How to screen crystals of space group Fm-3m that contain oxygen for a target lattice parameter a

This search goes through 15 crystals of space group Fm-3m that contain oxygen to find one with a lattice parameter a of 8.1153 Å, within 0.0300 Å. The lattice parameter a is calculated with LDA in VASP, one candidate at a time. Before starting, here is the mean atomic mass of each candidate, which is already known.

```
candidate	mean atomic mass (u)
La2ScRuO6	52.0
BaCaZr2O6	45.6
Mg2ScTaO6	37.1
TaInGe2O6	53.7
Ba2ZrPdO6	56.8
TaPb2BiO6	90.0
NaLaSn2O6	49.5
Sr2CuWO6	51.9
TaSn2BiO6	72.3
Ba2TaAsO6	62.7
Sr2ZrPdO6	46.9
Ba6GeSnO2	104.7
K2TaNbO6	44.8
Sr2ZnMoO6	43.3
TaAlGe2O6	44.9
```

For crystals of space group Fm-3m that contain oxygen, earlier results show a common pattern: when the mean atomic mass is higher, the lattice parameter a is mostly larger as well. Let's use that to pick candidates.

To start, we calculate TaInGe2O6 and obtain 8.0130 Å. That falls short, so the next candidate is Ba2TaAsO6, with a higher mean atomic mass of 62.7 u. Its result is 8.1945 Å. Next, we draw a straight line through the last two results. It meets the target near a mean atomic mass of 58.8 u, so we take Ba2ZrPdO6, the closest remaining candidate at 56.8 u, and get 8.0674 Å. After three runs, it is time to take stock. The rule behind the search, together with the results we have, places the wanted mean atomic mass between 56.8 u and 62.7 u. No candidate that is still untried lies in that range. Of everything computed, Ba2ZrPdO6 came nearest, at 8.0674 Å.